For CsInSO (Pmm2) I look for the pressure that brings the lattice parameter c to 7.288 Å, give or take 0.006 Å, using PBE in Quantum ESPRESSO. My calculations are restricted to 0, 1.5, 3 and 4.5 GPa, so the answer has to come from those runs.

First run at 0 GPa: 7.341 Å. The last result is too high, and pressure usually shortens the lattice parameters. I therefore chose 3 GPa as the next setting. Result: 7.247 Å. The linear estimate from the last two runs is about 1.7 GPa. Nearest setting available: 1.5 GPa. Result: 7.287 Å. That is inside the tolerance, and I need no further runs.

Below is each run from the steps above, kept in the order I carried them out.

| pressure (GPa) | c (Å) |
|---|---|
| 0 | 7.341 |
| 3 | 7.247 |
| 1.5 | 7.287 |